Among 15 crystals that contain aluminium, a crystal with a bulk modulus of 154.76 GPa, within 6.00 GPa, is sought. Calculations with PET-OMat-S in UPET 0.3.1 are carried out for one candidate after another.

The following table lists the candidates together with their volume per atom, taken from earlier calculations.

| candidate | structure | volume per atom (Å³) |
|---|---|---|
| Mn4Al4Co3NiSi4 | P-43m | 11.200 |
| Al4As2PN | R3m | 19.352 |
| TiV3Al2C2 | P3m1 | 12.482 |
| Mn4Al5Co | P4/mmm | 12.935 |
| ScAl2InN4 | R-3m | 10.339 |
| CaEuAl8 | Cmmm | 21.250 |
| Ta2Al3 | P4/m | 16.481 |
| Al2Ga2As3P | Fmm2 | 22.920 |
| AlP | rock salt | 16.219 |
| Al3GaSb4 | Amm2 | 30.185 |
| TiAl2Co | R3m | 14.667 |
| Al2Ga3SbAs4 | R3m | 24.897 |
| GaAlP2 | P-4m2 | 20.873 |
| Al6CoCuMo | I4mm | 16.604 |
| NbAl2Ir | I-4m2 | 15.533 |

The choice was guided by earlier results for crystals that contain aluminium, in which the bulk modulus is mostly lower where the volume per atom is larger.

The first candidate is Al3GaSb4, and its bulk modulus comes out as 48.58 GPa. With the result too low, Al4As2PN is taken next, as its volume per atom of 19.352 Å³ is smaller. It gives 81.75 GPa. Since the value is too low, a candidate with a smaller volume per atom is chosen. Mn4Al4Co3NiSi4 (11.200 Å³) gives 203.99 GPa. A straight line through the last two results puts the target at a volume per atom of about 14.483 Å³. Of the remaining candidates, TiAl2Co comes closest with 14.667 Å³, and it gives 104.53 GPa. A straight line through the last two results puts the target at a volume per atom of about 12.916 Å³. Of the remaining candidates, Mn4Al5Co comes closest (12.935 Å³), and it gives 146.38 GPa. The straight line through the two latest results indicates a volume per atom of about 12.588 Å³. Among those left, TiV3Al2C2, at 12.482 Å³, is nearest. It yields 151.85 GPa. The target 154.76 GPa is thereby met, so this crystal was taken as the one looked for.